At which biaxial strain in the (100) plane does the band gap of Ta2O5 (Pmmn) come to 2.341 eV, within 0.020 eV? Calculations with PBEsol in GPAW 26.7.0 give the answer. Results can be looked up for the settings -1.5, 0, +1.5 and +3 %, but not for any intermediate setting.

We start at 0 %, which gives 2.133 eV. This value is too low. With only one run we cannot tell in which direction to move, so we try +1.5 % next and get 2.349 eV.

Since this is within the tolerance, the search is complete. Between the runs, the value should pass exactly 2.341 eV at about +1.44 %, judging by interpolation.